### Finding the strain along [001] under uniaxial stress at which CdSe (rock salt) reaches a target density

We want a density of 6.959 g/cm³ for CdSe (rock salt), within 0.005 g/cm³. The setting to change is the strain along [001] under uniaxial stress. All runs are r2SCAN calculations in GPAW 26.7.0. Only a fixed set of settings can be used. These are -1.5, -0.75, 0, +0.75 and +1.5 %.

The first run, at 0 %, gives 6.938 g/cm³. The last run gives a value that is too low. The next setting follows from the fact that stretching a crystal usually lowers its density. It is -1.5 %, and it gives 6.983 g/cm³. The linear estimate from the last two runs is about -0.70 %. The closest setting we can use is -0.75 %. There the result is 6.961 g/cm³. It is within the tolerance. So three runs were enough to reach the target.